The question is which of 11 crystals with the spinel structure has a volume per atom of 11.031 Å³, within 0.500 Å³. The volume per atom is calculated with MACE-MPA-0 in MACE, one candidate at a time.

The mean atomic mass is already known for every candidate, as listed below.

```
candidate  mean atomic mass (u)
Al2CdSe4                   68.9
MgRh2O4                    42.0
Co2NiS4                    43.5
Cr2FeTe4                   95.7
MgCo2O4                    29.5
LiMn2S4                    35.0
MgIr2O4                    67.5
Cr2FeS4                    41.2
Cr2FeO4                    32.0
Cr2CuS4                    42.3
MgCr2O4                    27.5
```

What helps in picking candidates is that, for crystals with the spinel structure, earlier results mostly pair a higher mean atomic mass with a larger volume per atom. I started with MgIr2O4, which gives 11.742 Å³. The result is above the target, so I moved to a crystal with a lower mean atomic mass, namely Co2NiS4 (43.5 u). That gives 14.633 Å³. That goes against the rule of thumb: Co2NiS4 is further from the target, so the mean atomic mass alone doesn't decide it. To bring the value down, the next candidate needs a lower mean atomic mass. That is MgCo2O4, with 29.5 u, which gives 9.998 Å³. The linear estimate through the last two runs is a mean atomic mass near 32.6 u. The best match left is Cr2FeO4, with 32.0 u, giving 11.144 Å³. So this crystal is the one, found after four runs.